The question is which of 11 films with (100) faces that contain arsenic has an ionisation energy of 2.55 eV, within 0.05 eV. Candidates were calculated one after another with PBE using GPAW 26.7.0. For each candidate, the mean nearest-neighbour distance is known from previous calculations and is shown in the table below.

```json
[
  {"candidate": "AlGaInAs3(100)", "crystal structure": "Imm2", "film": "8.3 Å", "mean nearest-neighbour distance (Å)": 2.51},
  {"candidate": "Al2InAs2P(100)", "crystal structure": "Imm2", "film": "6.1 Å", "mean nearest-neighbour distance (Å)": 2.46},
  {"candidate": "CdPb2As2(100)", "crystal structure": "Cmc2_1", "film": "4.5 Å", "mean nearest-neighbour distance (Å)": 2.74},
  {"candidate": "AlIn2As3(100)", "crystal structure": "I-4m2", "film": "6.4 Å", "mean nearest-neighbour distance (Å)": 2.58},
  {"candidate": "In5As2P3(100)", "crystal structure": "Imm2", "film": "8.6 Å", "mean nearest-neighbour distance (Å)": 2.57},
  {"candidate": "Ga4InAs5(100)", "crystal structure": "Imm2", "film": "8.3 Å", "mean nearest-neighbour distance (Å)": 2.50},
  {"candidate": "As2Te3(100)", "crystal structure": "C2/m", "film": "13.9 Å", "mean nearest-neighbour distance (Å)": 2.74},
  {"candidate": "GaInSbAs(100)", "crystal structure": "Pmm2", "film": "6.6 Å", "mean nearest-neighbour distance (Å)": 2.64},
  {"candidate": "GaAlAs2(100)", "crystal structure": "P-4m2", "film": "6.1 Å", "mean nearest-neighbour distance (Å)": 2.48},
  {"candidate": "Ca2As(100)", "crystal structure": "I4/mmm", "film": "4.6 Å", "mean nearest-neighbour distance (Å)": 2.95},
  {"candidate": "In2SbAs(100)", "crystal structure": "Pmn2_1", "film": "4.5 Å", "mean nearest-neighbour distance (Å)": 2.68}
]
```

In the search, use was made of the tendency, seen in earlier results for films with (100) faces that contain arsenic, of a larger mean nearest-neighbour distance to go mostly with a lower ionisation energy.

First, AlIn2As3(100) was calculated, yielding an ionisation energy of 4.99 eV.

As the value exceeded the target, Ca2As(100), whose mean nearest-neighbour distance is larger at 2.95 Å, was calculated next and gave 2.52 eV.

Since the result corresponds to the target of 2.55 eV, this crystal was taken as the one sought.